## Finding a target elastic constant C11 among crystals that contain oxygen

The question is which of 9 crystals that contain oxygen comes within 9.00 GPa of an elastic constant C11 of 528.08 GPa. Calculations with PBEsol in VASP check one candidate at a time. From earlier calculations, the candidates have the following volumes per atom:

```
candidate    structure  volume per atom (Å³)
NaLu2CuO4        I-4m2                 12.25
MgBi2O6        P-42_1m                 13.19
NiP2O6           P-31m                  8.43
Mg3Pb2As2O2     I4/mmm                 18.25
Mg4SiSnO8        F-43m                 10.42
BiVO4           P4/nbm                 12.48
Gd2O3            P-4m2                 15.92
PbAs2O6          P-31m                 12.78
Zr3HfO8          P-4m2                 11.02
```

Earlier results for crystals that contain oxygen show a trend: as the volume per atom grows, the elastic constant C11 mostly falls. This trend steers the choice of the next candidate. The candidate Mg3Pb2As2O2 goes first and gives 137.66 GPa. That is too low, so the next candidate has a smaller volume per atom: NiP2O6, at 8.43 Å³. It gives 525.60 GPa. This crystal is the one the search looks for, and the search ends after two runs.